We are given 10 crystals that contain arsenic. We look for one whose effective electron mass equals 0.364 mₑ to within 0.010 mₑ. Each candidate is calculated separately with SCAN in VASP 6.6.1. The geometries used here come from an earlier relaxation with PBEsol.

The table lists the minimum direct gap of each candidate. These values come from earlier calculations.

```
candidate    structure  minimum direct gap (eV)
SnAsO3           Fm-3m                     1.14
Al3AsPN           Imm2                     0.80
Li3AsO4         Pmn2_1                     4.86
Al2Ga3As2P3        R3m                     1.55
CaAsO3           Fm-3m                     1.90
AlBAsN             R3m                     1.01
Li6AsN           P-6m2                     1.70
Al3In2As2P3        R3m                     1.92
AlGaInAs3         Pmm2                     0.72
Ga5SbAs2P2       I-4m2                     0.72
```

Earlier results give us a guide for crystals that contain arsenic. The minimum direct gap and the effective electron mass mostly rise together in them. So a larger minimum direct gap points to a larger effective electron mass.

Step 1: calculate CaAsO3. The result is 0.228 mₑ. The result falls short of the target. The next candidate should have a larger minimum direct gap. We take Al3In2As2P3, whose minimum direct gap is 1.92 eV, and obtain 0.357 mₑ. This is within the tolerance. So this crystal is the one we were looking for.